The target is a minimum direct gap of 1.881 eV for SrLa2SnO6 (P2_1/c), within 0.007 eV. The setting to vary is pressure. Each run uses PBEsol in VASP. The settings at which a calculation may be performed are restricted to 0, 1.5, 3 and 6 GPa.

Start at 3 GPa. The result is 1.900 eV.

The value is above the target. The direction is not yet known. A second run at 1.5 GPa gives 1.866 eV.

Here the search stops without success. The results for 1.5 GPa and 3 GPa lie on either side of 1.881 eV. No setting sits between these two. Neither result falls within the tolerance. Of the two, 1.5 GPa is closer, giving 1.866 eV. A linear estimate places the target near 2.2 GPa.